Among 9 copper-doped crystals, one is sought whose maximum gap near the Fermi level lies within 0.09 eV of 2.03 eV. Each candidate is calculated in turn with LDA in VASP 6.6.1. The candidates and their change in volume per atom, as obtained in earlier calculations, are set out below.

| candidate | crystal structure | defect | change in volume (%) |
|---|---|---|---|
| BaCdAsF | P4/nmm | Cu-doped, cell of 32 atoms | -1.482 |
| Mg2SiGeO6 | R3 | Cu-doped, cell of 40 atoms | 0.068 |
| MgZnO2 | R-3m | Cu-doped, cell of 28 atoms | -0.272 |
| MgSnSeS | R3m | Cu-doped, cell of 28 atoms | -1.414 |
| Mg2Zn3O5 | Cm | Cu-doped, cell of 30 atoms | -0.193 |
| RbKCl2 | P4/mmm | Cu-doped, cell of 32 atoms | -1.082 |
| ZnCdSn2O6 | R3 | Cu-doped, cell of 40 atoms | -1.584 |
| MgZn2O3 | Cm | Cu-doped, cell of 36 atoms | -0.190 |
| K2PtS2 | Immm | Cu-doped, cell of 35 atoms | -0.367 |

The choice is guided by earlier results for copper-doped crystals: in most of them, a larger change in volume per atom is accompanied by a larger maximum gap near the Fermi level. Candidate 1: Cu-doped Mg2SiGeO6. Result: 3.28 eV. This is too high, so a crystal with a smaller change in volume per atom is taken next: Cu-doped K2PtS2, with -0.367 %. It gives 0.77 eV. The last two results, taken on a straight line, point to a change in volume per atom of about -0.149 %. The next candidate is therefore Cu-doped MgZn2O3 (-0.190 %), giving 0.80 eV. After three runs, the search was stopped. The selection rule, applied to the data collected, places the required change in volume per atom between -0.190 % and 0.068 %. No untried candidate lies within these bounds. Nearest result: Cu-doped MgZn2O3, with 0.80 eV.